This entry searches 11 crystals of space group Cmcm for a quasiparticle mass enhancement of 1.146 within 0.010, calculating one candidate at a time by PBEsol+DMFT in w2dynamics 1.1.5 on the bands of Quantum ESPRESSO 7.5. The structures used here had been relaxed beforehand with r2SCAN, not with the method of the calculations themselves. The DMFT results are for the paramagnetic state at 600 K. The following table collects the maximum lasting d-shell moments of the candidates, taken from earlier calculations.

```
candidate  max. lasting moment of a d shell (μB)
VGa                                        0.277
TiAl2                                      0.227
TiSi                                       0.063
Ta3Mo                                      0.103
Al2Ru                                      0.092
Nb3Mo                                      0.128
SrPdS2O                                    0.161
NiC                                        0.087
V3Mo                                       0.369
VCo2SiGe                                   1.697
CrB                                        0.216
```

In earlier results for crystals of space group Cmcm, crystals with a larger maximum lasting d-shell moment mostly had a larger quasiparticle mass enhancement. I rely on this when picking the next candidate.

I start with VGa and obtain 1.368. The value exceeds the target. Next comes TiSi, with a smaller maximum lasting d-shell moment of 0.063 μB, and it gives 1.143. With this result the crystal matches the target, and I stop.